Selection of a crystal by maximum zone-centre phonon frequency without LO shift from crystals that contain zirconium

Among 13 crystals that contain zirconium, one with a maximum zone-centre phonon frequency without LO shift of 661.59 cm⁻¹, within 20.00 cm⁻¹, was sought. Candidates were calculated one after another with PBEsol in the unnamed code. Earlier calculations had already given the volume per atom for every candidate. These values are shown in the table.

| candidate | volume per atom (Å³) |
|---|---|
| ZrInAgTe3 (P2_1/m) | 28.0 |
| ZrTi3O8 (P2) | 10.7 |
| ZrTaNbVC4 (R3m) | 10.8 |
| ZrTi2Pb3O9 (P4/mmm) | 12.8 |
| Zr2Ta2ReW (C2/m) | 18.6 |
| ZrTi3Si4 (Pmmm) | 15.0 |
| ZrP (P6_3/mmc) | 18.1 |
| ZrNbN (P3m1) | 14.6 |
| ZrTiO4 (I4_1md) | 11.5 |
| ZrTi5N6 (C2/m) | 9.8 |
| Zr4PdPt3Ge4 (P-43m) | 19.1 |
| Ba2ZrPbO6 (P4/mmm) | 15.1 |
| ZrTiSi2 (P2_1/m) | 16.0 |

The search drew on earlier results for crystals that contain zirconium, in which a larger volume per atom mostly coincided with a lower maximum zone-centre phonon frequency without LO shift.

1. Candidate 1, Zr4PdPt3Ge4, gave a maximum zone-centre phonon frequency without LO shift of 240.65 cm⁻¹.
2. The result lay below the target. The next candidate, ZrTi3O8, had a smaller volume per atom (10.7 Å³) and gave 793.50 cm⁻¹.
3. A straight line through the last two results put the target at a volume per atom of about 12.7 Å³. Of the remaining candidates, ZrTi2Pb3O9 came nearest (12.8 Å³) and gave 736.55 cm⁻¹.
4. A linear estimate from the last two results placed the target near a volume per atom of 15.6 Å³. The closest candidate left was ZrTiSi2, at 16.0 Å³, which gave 428.43 cm⁻¹.
5. A straight line through the two latest results set the target near a volume per atom of 13.6 Å³, so ZrNbN, at 14.6 Å³, was calculated next. It gave 524.24 cm⁻¹.

The search ended without a match. Based on the results so far and the rule that guided the search, the wanted crystal was expected to have a volume per atom between 12.8 Å³ and 14.6 Å³, but no untried candidate fell in that range. The closest result was that of ZrTi2Pb3O9, at 736.55 cm⁻¹.